At what biaxial strain in the (100) plane does the density of ZrHfNi8As4 (Cmmm) come to 9.534 g/cm³, within 0.020 g/cm³? This is answered by calculations with PBEsol, carried out in VASP 6.6.1. The settings covered by the runs are -2, -1, 0, +1 and +2 %. No other settings can be checked with this data.

The first setting tried is +2 %, and the result is 9.330 g/cm³. The current value is too low, and stretching a crystal usually lowers its density. The search therefore moves to +1 %, which gives 9.435 g/cm³. A linear estimate from the last two runs gives about +0.1 %. The next run is therefore at 0 %, the nearest available setting, and the result is 9.535 g/cm³. This is within the tolerance, so the search ends at 0 % with 9.535 g/cm³, after three runs in total.

The runs described above are summarised in the table below, in the order in which they were performed.

\begin{tabular}{lr}
\hline
strain (\%) & density (g/cm³) \\
\hline
2 & 9.330 \\
1 & 9.435 \\
0 & 9.535 \\
\hline
\end{tabular}